Finding the biaxial strain in the (010) plane at which GaInTe2 (I222) reaches a target volume per atom

The question here is at which biaxial strain in the (010) plane the volume per atom of GaInTe2 (I222) reaches 29.6 Å³, within 0.1 Å³. Calculations with PBEsol in SIESTA are used to answer it. Within this work, runs are possible at -1, 0, +1 and +2 % and at no other settings.

The first run, at +2 %, gives 29.9 Å³.

It is known that stretching a crystal usually gives it more volume. With the present value too high, the next run therefore uses +1 %, which yields 29.6 Å³. Here the tolerance is met, and the search stops after two runs in total.